This search runs through 15 crystals of space group C2/m, one calculation at a time, until one has a minimum direct gap of 1.708 eV, within 0.100 eV. All calculations use r2SCAN+D3(BJ) in GPAW.

The starting point is the mean nearest-neighbour distance of each candidate, which earlier calculations have already supplied:

| candidate | mean nearest-neighbour distance (Å) |
|---|---|
| SiBr3 | 2.209 |
| W2Se3S | 2.465 |
| Hf2SnS6 | 2.525 |
| ZnPS3 | 2.133 |
| InCuI4 | 2.872 |
| ZrHfS4 | 2.544 |
| TeSe2 | 2.516 |
| InCuBr4 | 2.657 |
| Ga2SeS | 2.372 |
| W2TeS3 | 2.452 |
| BiBr | 2.941 |
| NbBr4 | 2.534 |
| GeSnSe2S2 | 2.512 |
| Hf3TiSe8 | 2.626 |
| InCuCl4 | 2.511 |

Previous results for crystals of space group C2/m point to a pattern. Those with a larger mean nearest-neighbour distance tend to have a smaller minimum direct gap, and this pattern steers the search. The calculation for InCuBr4, the first candidate, gives 0.758 eV. Too low, so we move to a smaller mean nearest-neighbour distance. The choice is W2Se3S, whose mean nearest-neighbour distance is 2.465 Å, and its result is 1.547 eV. A straight line through the last two results puts the target at a mean nearest-neighbour distance of about 2.426 Å. Of the candidates left, W2TeS3 comes nearest (2.452 Å), and it gives 1.497 eV. The rule of thumb does not hold for W2TeS3, whose result moved away from the target. Other things besides the mean nearest-neighbour distance matter, so the search continues. Since the value falls short, the search moves to SiBr3, whose mean nearest-neighbour distance of 2.209 Å is smaller. It gives 4.531 eV. Joining the last two results with a straight line points to a mean nearest-neighbour distance near 2.435 Å. The closest remaining candidate is Ga2SeS, at 2.372 Å, which yields 1.668 eV. This is close enough to the target of 1.708 eV, so this crystal is the one the search was looking for, found after five runs.